Which share of P replaced by Te gives LiMgP (P-62m) a distance to the site's neighbours of 2.8862 Å, within 0.0030 Å? To find out, we ran PBE calculations in VASP at several settings. Only the settings 0, 5.56, 11.11 and 16.67 % were available for the runs.

A first calculation at 5.56 % gives a value of 2.8788 Å. Because the value lies below the target and the direction is not yet known, we add a run at 16.67 %. It yields 2.9032 Å. Based on a linear estimate through the last two runs, the target should lie at about 8.9 %. At 11.11 %, the nearest available setting, the result is 2.8863 Å. This lies within the tolerance, which completes the search.